Among 14 crystals of three elements, we want one whose band gap comes to 6.370 eV, within 0.300 eV. The calculations use r2SCAN in GPAW, one candidate at a time. Keep in mind that the structures were first relaxed with PBEsol, and only then were the values calculated with another method. For every candidate, the mean atomic mass is known in advance:

| candidate | mean atomic mass (u) |
|---|---|
| CsCrCl3 (C2/m) | 58.3 |
| YTlSe2 (R-3m) | 112.8 |
| LiAsF6 (R-3) | 24.5 |
| TaVRu2 (P4/mmm) | 108.5 |
| TaAlO4 (C2/c) | 45.3 |
| NiPd2Si6 (Immm) | 48.9 |
| V4Fe4N (Imm2) | 49.0 |
| ScInN2 (P3m1) | 46.9 |
| ZnSiN2 (P3m1) | 30.4 |
| KAgO2 (P2_1/c) | 44.7 |
| LiPF6 (R-3) | 19.0 |
| Sc3IrC4 (Immm) | 46.9 |
| CuScO2 (P-6m2) | 35.1 |
| SiCO4 (F-43m) | 17.3 |

To choose well, we use what earlier results show for crystals of three elements, namely that a higher mean atomic mass mostly comes with a smaller band gap.

1. We start with LiPF6. Its band gap comes out as 8.945 eV.
2. That is too high, so next we try a crystal with a higher mean atomic mass: KAgO2, whose mean atomic mass is 44.7 u. It gives 0.866 eV.
3. A linear estimate based on the last two results points to a mean atomic mass of about 27.2 u. We pick LiAsF6, whose mean atomic mass of 24.5 u is nearest among the remaining crystals, and get 6.212 eV.

We have found our crystal, so the search is finished.